The task is to determine the pressure at which the lattice parameter a of Ti (bcc) reaches 3.1227 Å, within 0.0050 Å. This is addressed by calculations with EAM in LAMMPS. Calculations are available only at the following settings: 0, 5, 10 and 20 GPa.

The first run, at 0 GPa, gives 3.2275 Å. The value so far is too high. Since pressure usually shortens the lattice parameters, the next run uses 10 GPa, which gives 3.1673 Å. From a straight line through the previous two points, the target should be reached at roughly 17.4 GPa. The next run, at 20 GPa, gives 3.1205 Å. This is within the tolerance of the target, and the search ends.